The effective electron mass of Mo2SeS3 (single layer) depends on the strain along a shortest lattice vector under uniaxial stress. Runs with PBEsol in VASP are used to find where it comes to 0.47 mₑ, within 0.01 mₑ. Runs can only be done at -1.2, 0, +1.2 and +2.4 %. Nothing in between is available.

A first run at 0 % gives a value of 0.52 mₑ. Too high so far, and one run alone gives no direction. At +2.4 %, the second run yields 0.45 mₑ. The linear estimate from the last two runs puts the target near +1.7 %. We run at +1.2 %, the closest setting, and obtain 0.48 mₑ. This meets the tolerance, which ends the search after three runs.

The table lists all runs described above, in the order in which they were made.

```
strain (%)  electron mass (mₑ)
0                         0.52
2.4                       0.45
1.2                       0.48
```